Calculations with MACE-MPA-0 in MACE 0.3.16 were used to find the pressure at which TaNiSi2 (I4/mmm) has a lattice parameter c of 7.7737 Å, within 0.0010 Å. Runs can be performed at 0, 2.5, 5 and 7.5 GPa, and at no other setting.

The initial run at 2.5 GPa resulted in 7.7821 Å. So far the result is too high. It is known that pressure usually shortens the lattice parameters. The search therefore moves to 7.5 GPa. There the value is 7.7670 Å. Drawing a straight line through the last two results gives about 5.3 GPa for the target. The closest setting available, 5 GPa, gave 7.7734 Å. This meets the tolerance. In total, the search required three runs.